The effective electron mass of 8 crystals that contain nitrogen is to be calculated with HSE06 in VASP, one candidate at a time, until one meets 0.9 mₑ within 0.1 mₑ. The crystal structures used here had been relaxed beforehand with a different method, r2SCAN+rVV10.

The table below gives the band gap of each candidate, taken from earlier calculations.

| candidate | structure | band gap (eV) |
|---|---|---|
| B4PN3 | Imm2 | 2.3 |
| GaB5N6 | P-62m | 4.8 |
| GaBN2 | Amm2 | 3.9 |
| Ga5BN6 | P-62m | 3.1 |
| Ga2BN3 | Amm2 | 3.7 |
| GaB2N3 | Amm2 | 4.5 |
| B4P3N | Imm2 | 0.9 |
| BN | P-6m2 | 5.7 |

Earlier results for crystals that contain nitrogen show that those with a larger band gap mostly have a larger effective electron mass, and this guided the choice of candidates.

The search starts with B4P3N, for which the effective electron mass is 0.4 mₑ. The result is below the target, so GaB5N6, with a larger band gap of 4.8 eV, is calculated next and gives 0.9 mₑ. Its value matches the target of 0.9 mₑ within the tolerance, so this crystal is the one the search was looking for.